# Screening crystals that contain praseodymium for a target Fermi velocity

The aim is to find which of 8 crystals that contain praseodymium has a Fermi velocity of 0.99 ×10⁵ m/s, within 0.02 ×10⁵ m/s. The Fermi velocity is calculated for one candidate at a time with PBEsol in VASP 6.6.1. Known values of mean atomic mass for all candidates are listed here.

| candidate | structure | mean atomic mass (u) |
|---|---|---|
| PrCdHg2 | Heusler | 164 |
| PrO | rock salt | 78 |
| PrBC | I4mm | 55 |
| KPrH2 | P-3m1 | 46 |
| NaPrS2 | R-3m | 57 |
| PrPt3 | Cu3Au type | 182 |
| PrLuZnAg | P4mm | 122 |
| PrN | rock salt | 77 |

In earlier results for crystals that contain praseodymium, the mean atomic mass and the Fermi velocity mostly rise together: a higher mean atomic mass comes with a higher Fermi velocity. This is used to select candidates.

Starting with PrPt3, the result is 1.08 ×10⁵ m/s. The value exceeds the target, so the search moves to a lower mean atomic mass. PrCdHg2, at 164 u, gives 1.30 ×10⁵ m/s. The result for PrCdHg2 moved away from the target, against the rule of thumb, so mean atomic mass alone does not decide the outcome. The search continues. To bring the value down, PrLuZnAg is calculated next, with a lower mean atomic mass of 122 u. It yields 0.99 ×10⁵ m/s. The result matches the target of 0.99 ×10⁵ m/s within the tolerance, so this crystal is the one sought.